Search for a specified maximum zone-centre phonon frequency without LO shift among crystals of two elements

Among 11 crystals of two elements, a crystal with a maximum zone-centre phonon frequency without LO shift of 328.9 cm⁻¹ within 20.0 cm⁻¹ is sought. The maximum zone-centre phonon frequency without LO shift is obtained for one candidate after another from PBE calculations in VASP 6.6.1. Earlier calculations provide the mean nearest-neighbour distance for each candidate. These values are given in the following table.

\begin{tabular}{lr}
\hline
candidate & mean nearest-neighbour distance (Å) \\
\hline
WN2 (P6\_3/mmc) & 1.6390 \\
PtW (Pmma) & 2.7616 \\
YSe (rock salt) & 2.8851 \\
ZrPd (CsCl type) & 2.9023 \\
LiAl3 (Cu3Au type) & 2.8459 \\
NaAg2 (cubic Laves) & 2.9987 \\
Ti3Ir (Pm-3n) & 2.5795 \\
AgRe (Cmmm) & 2.6523 \\
SiSn (C2/c) & 2.5056 \\
Mg5Cd (C2/m) & 3.1128 \\
SnO2 (I4\_1/amd) & 2.0873 \\
\hline
\end{tabular}

Within crystals of two elements, earlier results show a lower maximum zone-centre phonon frequency without LO shift for most of those with a larger mean nearest-neighbour distance. This serves as a guide in choosing among the candidates.

1. The search begins with SnO2. Its maximum zone-centre phonon frequency without LO shift is calculated as 697.7 cm⁻¹.
2. The result lies above the target, so AgRe is taken next because of its larger mean nearest-neighbour distance of 2.6523 Å. It gives 177.8 cm⁻¹.
3. The linear estimate based on the last two results corresponds to a mean nearest-neighbour distance of approximately 2.4881 Å. The next candidate is therefore SiSn, with 2.5056 Å, which gives 457.3 cm⁻¹.
4. Using a linear estimate from the last two results, the target corresponds to a mean nearest-neighbour distance of about 2.5730 Å. Ti3Ir is closest with 2.5795 Å, and its calculation yields 321.0 cm⁻¹.

The crystal sought has thus been found after four runs.